Band gap across crystals of space group Cmc2_1: finding a crystal with a set value

The task is to find, among 11 crystals of space group Cmc2_1, a crystal whose band gap is 0.85 eV within 0.10 eV. Each candidate is computed in turn with PBEsol in VASP.

Earlier calculations give the following values of formation energy for the candidates.

| candidate | formation energy (eV/atom) |
|---|---|
| Li2La2GaSi2 | -0.59 |
| TiSi2C3 | -0.15 |
| NaSi2N3 | -1.17 |
| MgCd2TeSe2 | -0.70 |
| La2Zr2O7 | -3.55 |
| Al3As2P | -0.48 |
| MnS | -0.55 |
| RbKS3 | -0.84 |
| NiPt3Si4 | -0.70 |
| NaLiS3 | -0.73 |
| ScTaO4 | -3.16 |

Here we rely on earlier results for crystals of space group Cmc2_1, in which a higher formation energy mostly goes together with a smaller band gap. A first calculation on Li2La2GaSi2 returns 0.00 eV. Too low, then. Next is NaSi2N3, whose formation energy of -1.17 eV/atom is lower, and it yields 4.22 eV. To bring the value down, MgCd2TeSe2 is calculated (formation energy -0.70 eV/atom, higher): 0.62 eV. The last two results, joined by a straight line, point to a formation energy of about -0.73 eV/atom. Nearest among those left is NaLiS3 (-0.73 eV/atom), which yields 0.94 eV. This is the crystal we were looking for, so the search ends.